The task is to find the pressure at which ZnPt (P4/mmm) has a Fermi velocity of 11.74 ×10⁵ m/s, to within 0.03 ×10⁵ m/s. Calculations with PBE, performed in VASP, provide the answer. Each run must use one of the following settings: 0, 3, 6, 9 and 12 GPa.

The first run, at 0 GPa, gives 11.34 ×10⁵ m/s. An extreme setting was tried first. Its result falls short of the target, which leaves settings on one side only. Next: 3 GPa, with 11.48 ×10⁵ m/s. According to a straight line through the last two points, the target lies at roughly 8.6 GPa. At 9 GPa, the nearest available setting, the value is 11.73 ×10⁵ m/s. This agrees with the target of 11.74 ×10⁵ m/s within the tolerance, which concludes the search after three runs.

For reference, the following table summarises every run in the sequence in which it was performed.

| pressure (GPa) | mean Fermi velocity (×10⁵ m/s) |
|---|---|
| 0 | 11.34 |
| 3 | 11.48 |
| 9 | 11.73 |